Screening crystals of space group I2_12_12_1 that contain selenium for a chosen effective electron mass

Among 10 crystals of space group I2_12_12_1 that contain selenium, I looked for one with an effective electron mass of 0.111 mₑ (within 0.007 mₑ), calculating the candidates one after another with PBEsol in VASP. The table below lists the band gap for each candidate, taken from earlier calculations.

\begin{tabular}{lr}
\hline
candidate & band gap (eV) \\
\hline
AlAgSeS & 1.5 \\
LiGaSeS & 2.6 \\
MgCdSeS & 1.7 \\
SnSeS & 1.4 \\
Cd2SeS & 0.7 \\
Na2MgSeS & 2.4 \\
AlAgTeSe & 1.0 \\
AlAuSeS & 0.6 \\
GaAgSeS & 0.6 \\
TiSeS & 1.0 \\
\hline
\end{tabular}

For crystals of space group I2_12_12_1 that contain selenium, earlier results show that the effective electron mass is mostly larger where the band gap is larger, so the search follows that trend. First up is GaAgSeS, with a result of 0.090 mₑ. Being too low, this calls for a candidate with a band gap that is larger. Cd2SeS, at 0.7 eV, gives 0.077 mₑ. For Cd2SeS the value went the wrong way despite the rule of thumb, which shows that the band gap alone does not decide the outcome. Even so, the search goes on. As the result lies below the target, the search continues with AlAgTeSe, where the band gap is larger at 1.0 eV, and obtains 0.114 mₑ. This is the crystal we were looking for, so the search stops here.